# Which of the films that contain indium has the wanted ionisation energy?

Among 11 films that contain indium, the one with an ionisation energy of 4.332 eV is to be found, to within 0.070 eV. The candidates are calculated one at a time in the unnamed plane-wave code with PBEsol.

Before the search is started, the known values of band gap for the candidates are listed, taken from earlier calculations.

| candidate | crystal structure | film | band gap (eV) |
|---|---|---|---|
| MgHfIn2O6(11-20) | P-3m1 | 5.2 Å | 1.756 |
| ZnInAsSe(11-20) | R3m | 12.5 Å | 0.998 |
| In2Ag3BiO6(010) | C2/m | 5.1 Å | 1.145 |
| GaInAg2Se4(100) | I-4 | 6.0 Å | 0.570 |
| Al2Ga2InSb5(11-20) | R3m | 8.8 Å | 0.630 |
| YAlInN3(11-20) | P3m1 | 9.7 Å | 0.520 |
| Ga3InSbAs3(010) | Cm | 4.2 Å | 1.406 |
| Sc4AlInN6(010) | C2/m | 9.4 Å | 0.957 |
| ScInCu2O4(11-20) | P-3m1 | 8.1 Å | 0.526 |
| InP(110) | zinc blende | 4.2 Å | 1.715 |
| Al3In3SbAs3P2(10-10) | P31m | 6.2 Å | 0.833 |

From earlier results it is known that, for films that contain indium, the ionisation energy is mostly higher when the band gap is larger. This rule, which is limited to films that contain indium, is followed here.

1. A value of 5.305 eV is obtained for Al3In3SbAs3P2(10-10), the first candidate.
2. The value is too high. The next candidate is therefore YAlInN3(11-20), whose band gap of 0.520 eV is smaller, and 3.799 eV is found for it.
3. From the last two results, a straight line suggests a band gap of about 0.631 eV. The candidate closest to this is Al2Ga2InSb5(11-20), with 0.630 eV, and a value of 4.693 eV is found.
4. The next candidate is chosen with a straight line through the last two results, which meets the target at a band gap of about 0.586 eV. This is closest to GaInAg2Se4(100) (0.570 eV), which gives 5.505 eV.
5. With GaInAg2Se4(100), the search has moved away from the target, contrary to the rule of thumb. Band gap is thus only a rough guide, and further candidates are tried. A smaller band gap should bring the value down, so ScInCu2O4(11-20) is chosen, with 0.526 eV. Its result is 4.380 eV.

This crystal is therefore the one that was looked for, and the search is complete.